### Screening films with (110) faces that contain oxygen for a target electron affinity

We have 14 films with (110) faces that contain oxygen and want one whose electron affinity is 5.46 eV, give or take 0.10 eV. The electron affinity is calculated with the unnamed plane-wave code at the r2SCAN level, one crystal at a time. Before we begin, it helps to look at the mean nearest-neighbour distance of each candidate, known from earlier calculations.

```
candidate       crystal structure    film  mean nearest-neighbour distance (Å)
PaYO4(110)               I4_1/amd   3.8 Å                                2.148
WSiO4(110)                 I4_1md   6.5 Å                                1.706
MgZn4O5(110)               I4/mmm   6.4 Å                                2.109
LaSO(110)                    Cmce   5.4 Å                                2.155
Sr2HfSiO6(110)              Fm-3m   5.5 Å                                1.915
BSbO4(110)               I4_1/amd   8.9 Å                                1.586
ZnO(110)                 P4_2/mnm   5.9 Å                                1.868
MgZn2O3(110)               Cmc2_1   9.7 Å                                1.913
ZnMoO4(110)                  P2/c   7.2 Å                                1.804
ZrO2(110)                  P2_1/c  10.9 Å                                2.044
Co2As2O7(110)                C2/m   5.0 Å                                1.745
SnSiO4(110)                C222_1  10.2 Å                                1.687
Ba2YNbO6(110)               Fm-3m  12.0 Å                                2.156
SiGeO4(110)                C222_1   5.0 Å                                1.650
```

In earlier results for films with (110) faces that contain oxygen, the mean nearest-neighbour distance and the electron affinity mostly move in opposite directions, with a larger mean nearest-neighbour distance going with a smaller electron affinity. This tells us which candidate to pick.

Our first calculation is for MgZn4O5(110), and it gives 3.41 eV. Too low. Following the rule of thumb, we move to a smaller mean nearest-neighbour distance and try ZnMoO4(110) (1.804 Å), which gives 5.44 eV. This lies within the tolerance, so we have found our crystal after two runs.